# Screening crystals that contain cadmium for a target lattice thermal conductivity at 300 K

Question: which of 14 crystals that contain cadmium reaches a lattice thermal conductivity at 300 K of 5.75 W/(m K), to within 0.40 W/(m K)? Candidates are run one after another with PBEsol in VASP 6.6.1. Earlier calculations give the transverse speed of sound of each candidate, listed below.

| candidate | transverse speed of sound (km/s) |
|---|---|
| CdS (P6_3mc) | 1.909 |
| Mg2Zn2CdTe5 (I-4m2) | 1.789 |
| Mg2Cd2TeS3 (R3m) | 2.009 |
| CdSiP2 (I-42d) | 3.175 |
| Cd2SeS (P-4m2) | 1.764 |
| MgCdTe2 (I-42d) | 1.619 |
| MgCdSe2 (P-4m2) | 1.826 |
| ZnCdHgTe3 (Imm2) | 1.585 |
| Mg2Zn2CdSe5 (I-4m2) | 2.043 |
| Cd5TeSeS3 (R3m) | 1.711 |
| Cd4Se3S (P-43m) | 1.691 |
| ZnCdSeS (P3m1) | 2.029 |
| Ga2CdSe4 (I-4) | 1.952 |
| Cd2HgSeS2 (I-4m2) | 1.640 |

The choice is guided by earlier results for crystals that contain cadmium, where the lattice thermal conductivity at 300 K is mostly higher when the transverse speed of sound is higher. A first calculation for ZnCdSeS gives a lattice thermal conductivity at 300 K of 10.00 W/(m K). That is too high, so next comes a crystal with a lower transverse speed of sound: ZnCdHgTe3, at 1.585 km/s. It gives 2.05 W/(m K). The last two results, joined by a straight line, point to a transverse speed of sound near 1.792 km/s. Of the remaining crystals, Mg2Zn2CdTe5 fits best (1.789 km/s). Its result is 5.48 W/(m K). This crystal is the one we were after, and the search ends.